The task is to find, among 14 crystals that contain lead, a crystal with a mean nearest-neighbour distance of 2.8966 Å, within 0.0400 Å. Candidates are calculated one after another with PBEsol in Quantum ESPRESSO.

The table below lists the candidates together with their mean atomic mass, which is already known.

| candidate | structure | mean atomic mass (u) |
|---|---|---|
| BaMo2PbO8 | I-4 | 55.37 |
| PbSe | rock salt | 143.09 |
| PbTiO3 | I4/mcm | 60.61 |
| SiPbC2 | P-4m2 | 64.83 |
| Pb3BiN | Pm-3m | 168.92 |
| HfTi2PbO6 | P4/mmm | 57.74 |
| PtPbF6 | R-3m | 64.53 |
| LiAg5Pb2 | Pm | 120.09 |
| Ba3Al2Pb2 | Immm | 125.76 |
| CdPbSe2 | P4/mmm | 119.39 |
| HfAl2PbO6 | R32 | 53.56 |
| RbPbBr3 | Pnma | 106.48 |
| CaPbTe2 | P4/mmm | 125.62 |
| Sn3PbO8 | Cmmm | 57.61 |

For crystals that contain lead, earlier results indicate that a higher mean atomic mass mostly goes with a larger mean nearest-neighbour distance, and the choice of candidates is guided by this.

1. The calculation for Sn3PbO8, the first candidate, yields 2.0766 Å.
2. This is too low, so a crystal with a higher mean atomic mass is chosen next: LiAg5Pb2, with a mean atomic mass of 120.09 u. It gives 2.8798 Å.

This agrees with the target of 2.8966 Å within the tolerance, which identifies the crystal sought after two runs.